**Search for the biaxial strain in the (0001) plane at which MgAl2Se2S2 (R-3m) reaches a set band gap**

Using VASP with HSE06, I determine at which biaxial strain in the (0001) plane the band gap of MgAl2Se2S2 (R-3m) is 3.344 eV, to within 0.008 eV. I took the crystal structures from a previous relaxation with PBE+D3(BJ). My calculations are restricted to the settings -2.4, -1.6, -0.8 and 0 %, so I cannot evaluate any value in between.

The first run, at 0 %, gives 3.364 eV. I began at the extreme setting of the range. That result was above the target, which leaves only the settings on one side. With -1.6 % I get 3.270 eV.

The target lies between the results at -1.6 % and 0 %, so I run at -0.8 %, which lies between them. It gives 3.322 eV. Result of the search: no setting qualifies. The target of 3.344 eV sits between the values from -0.8 % and 0 %, two neighbouring settings, and both miss the tolerance. The best I have is 0 %, at 3.364 eV. A straight line through both results crosses 3.344 eV at about -0.38 %.

The following table records each of the runs above, in the order in which they were made.

```
strain (%)  band gap (eV)
0                   3.364
-1.6                3.270
-0.8                3.322
```